This memo sets out a search for the biaxial strain in the (110) plane giving Cu3N (ReO3 type) a strain normal to the plane of -1.003 % within 0.200 %, using r2SCAN+D3(BJ)-ATM calculations in the unnamed code. For this study, calculations are possible at -1.6, -0.8, +0.8 and +1.6 % and at no other setting.

Starting at -0.8 %, the value obtained is 0.901 %. The result stands too high, and a crystal that is stretched in a plane usually gets thinner across it. On that basis +1.6 % is chosen next and gives -1.707 %.

The last two runs, joined by a straight line, point to about +0.95 %. The run at +0.8 %, the nearest available, gives -0.870 %. The result is within tolerance of the target of -1.003 %, and the search closes here.